### Matching a wanted band gap across crystals that contain cadmium

Target: a band gap of 2.645 eV within 0.100 eV, among 11 crystals that contain cadmium. Each candidate is calculated in turn with r2SCAN in Quantum ESPRESSO. Before these calculations, all structures were relaxed with PBE.

Each candidate with its mean atomic mass, known beforehand:

```
candidate                   mean atomic mass (u)
CdHgS2 (P3m1)                               94.3
MgZnCdO3 (P3m1)                             41.7
Mg2Zn2CdO5 (R3m)                            37.2
BaCdO2 (P4/mmm)                             70.4
Mg3ZnCdO5 (P2/m)                            33.1
RbCdCl3 (cubic perovskite)                  60.8
CdO (rock salt)                             64.2
MgZn2CdS4 (P3m1)                            49.5
CdAl2O4 (spinel)                            32.9
CdPdO2 (Pmna)                               62.7
ZnAl4CdO8 (F-43m)                           29.6
```

For crystals that contain cadmium, earlier results link a higher mean atomic mass mostly to a smaller band gap. The choice of candidates follows this.

Candidate 1 is BaCdO2, with a band gap of 0.000 eV. Below the target, so a lower mean atomic mass is tried next. ZnAl4CdO8, at 29.6 u, gives 3.616 eV. A straight line through the last two results puts the target at a mean atomic mass of about 40.6 u. Nearest among those left is MgZnCdO3 (41.7 u), giving 0.894 eV. A straight line through the last two results gives a mean atomic mass of about 33.9 u. The nearest candidate left, Mg3ZnCdO5 with 33.1 u, gives 2.591 eV. This crystal is the one looked for, and the search ends here.